**Selection of crystals that contain fluorine by band gap**

Calculations with PBEsol in Quantum ESPRESSO are made, one candidate after another, to find which of 10 crystals that contain fluorine reaches a band gap of 3.50 eV within 0.20 eV.

Listed below is the formation energy of each candidate, as found in earlier calculations.

```
candidate         structure  formation energy (eV/atom)
Na2MgF4              I4/mmm                     −3.0369
Ag2SiF6               Fm-3m                     −2.1718
LiF               rock salt                     −2.9677
LiPbF3     cubic perovskite                     −2.5603
Sn2OF5                 C2/m                     −2.3051
LiHg5O3F5               R3m                     −1.0600
BaScBO3F2             P-62c                     −3.3527
KZn2BO3F2               R32                     −2.1663
Al2InF9              P4/mmm                     −3.1346
MnNF                   Cmmm                     −0.8611
```

Within crystals that contain fluorine, earlier calculations show that a smaller band gap mostly accompanies a higher formation energy. Candidates are chosen with this in mind.

Starting with LiHg5O3F5, one obtains a band gap of 0.00 eV. As the result falls short of the target, the next candidate should have a lower formation energy. KZn2BO3F2, with −2.1663 eV/atom, gives 3.42 eV. This crystal is the one sought, and the search concludes after two runs.